# Searching over pressure for a target density in NaInB2C2 (P-3m1)

The task is to find the pressure at which NaInB2C2 (P-3m1) has a density of 4.61 g/cm³. A result within 0.01 g/cm³ counts. We use PET-OMat-S in UPET. Runs are possible at 0, 1.5, 3 and 6 GPa, and at no other setting.

We start at 0 GPa. The result is 4.55 g/cm³.

Physics tells us that pressure raises the density. The value is too low, so we step to 3 GPa. The result is 4.66 g/cm³.

A linear estimate gives about 1.6 GPa. We pick 1.5 GPa, the closest available setting. The run gives 4.61 g/cm³.

That meets the tolerance. No further runs are needed.